The pressure required for Sb (Pm-3m) to have a change in volume per atom of -2.2 %, within a tolerance of 0.1 %, is found through a series of LDA calculations in Quantum ESPRESSO. Calculations are available only at the settings 0.5, 1, 1.5 and 2 GPa.

A first calculation at 1 GPa yields -1.5 %. The value is above the target, but one result cannot show how the setting should change. A second run at 1.5 GPa gives -2.2 %. The result therefore matches the target of -2.2 % within the tolerance, and no further runs are needed.